Using VASP 6.6.1 with PBEsol, a series of runs is made to locate the strain along [111] under uniaxial stress at which the Fermi velocity of CrRh3 (Cu3Au type) matches 4.90 ×10⁵ m/s to within 0.01 ×10⁵ m/s. It should be borne in mind that the workflow permits runs at 0, +1.2, +2.4 and +3.6 % alone.

The search begins at 0 %, where the value is 4.96 ×10⁵ m/s. The first run was made at one end of the range of settings, and its value came out too high. Only settings on one side of it therefore remain, so +2.4 % was run next, giving 4.81 ×10⁵ m/s. A straight line through the last two runs reaches the target at about +1.0 %. The nearest available setting is +1.2 %, which gives 4.90 ×10⁵ m/s. That lies within tolerance of the target of 4.90 ×10⁵ m/s, and the search stops after three runs.